Runs with PBEsol in Quantum ESPRESSO are used to find the biaxial strain in the (10-10) plane at which AlInS3 (P6_3/mmc) reaches a density of 3.901 g/cm³. A deviation of up to 0.007 g/cm³ is accepted. Calculations are available only at -2, -1, 0, +1 and +2 %.

A first calculation at 0 % yields 3.869 g/cm³.

A result that is too low calls for a change of setting. The change is chosen because stretching a crystal usually lowers its density. −1 % is taken next. It yields 3.905 g/cm³. The result matches the target of 3.901 g/cm³ within the tolerance. No further run is needed.